We look for a band gap of 3.3 eV, within 0.1 eV, among 9 crystals of space group Pm. Each candidate is calculated in turn with TASK in GPAW 26.7.0. These values rest on structures relaxed earlier with PBEsol. We already have the mean atomic mass for all candidates, as listed here.

| candidate | mean atomic mass (u) |
|---|---|
| Zn2Cd2Hg2Se3S3 | 90.8 |
| Zr2SiGeO8 | 34.3 |
| Bi3Sb | 187.2 |
| Mg8Cd2TeSeS8 | 44.1 |
| NaLaZn2Cd2P4 | 64.1 |
| Hf2SiGeO8 | 48.8 |
| SiGeSn2O8 | 38.8 |
| ZrSiGeSnO8 | 36.6 |
| GaAl3N4 | 25.8 |

Among crystals of space group Pm, a higher mean atomic mass has mostly gone with a smaller band gap in earlier results. The search uses this to pick candidates.

First calculated: SiGeSn2O8, giving 3.1 eV. Below the target. Next is ZrSiGeSnO8, with a mean atomic mass of 36.6 u, which is lower. The calculation gives 3.3 eV. This crystal is the one that was looked for, so the search stops here.